Search for the pressure that gives AlGa3B2N6 (Amm2) the wanted lattice parameter a

The aim is to find the pressure at which AlGa3B2N6 (Amm2) has a lattice parameter a of 6.278 Å (within 0.020 Å), using rev-vdW-DF2 calculations carried out with VASP. Only the settings 0, 0.5, 1 and 2 GPa were accessible in the calculations.

Starting at 0 GPa, the calculation yields 6.619 Å. It is known that pressure usually shortens the lattice parameters. With the current value too high, 0.5 GPa is chosen next and yields 6.516 Å. Joining the last two runs by a straight line gives an estimate of about 1.66 GPa, and the closest setting that can be used, 2 GPa, gives 6.276 Å. This lies within the tolerance, so the search ends here.